**How to tune the mean nearest-neighbour distance of LiVO2 (R-3m) through the strain along [0001] under uniaxial stress**

At which strain along [0001] under uniaxial stress does the mean nearest-neighbour distance of LiVO2 (R-3m) reach 2.0052 Å? We allow a tolerance of 0.0005 Å and find the answer with PBEsol calculations in SIESTA. The settings available to us are limited to -3, -2, -1 and 0 %, so the search has to stay within these values.

Our first calculation is at 0 %, and the result is 2.0114 Å.

At this point the result is too high. Here a basic fact helps us: stretching a crystal usually moves its atoms apart. Following it, we choose -2 % for the next run and obtain 2.0050 Å.

This is close enough to the target of 2.0052 Å, so the search ends after two runs.